Si5GeN8 (Pm): share of Si replaced by Sn required for a given formation energy

Calculations with PET-OMat-S in UPET were used to find at which share of Si replaced by Sn the formation energy of Si5GeN8 (Pm) came to 0.064 eV/atom, within 0.060 eV/atom. At no setting other than 0, 20, 60, 80 and 100 % was a run possible.

The search began at 20 %, where the calculation gave -0.670 eV/atom.

The value lay below the target. Since a single run gave no direction, a second was made at 80 %, giving 0.022 eV/atom. The result lay within the tolerance around the target of 0.064 eV/atom, so no further run was made.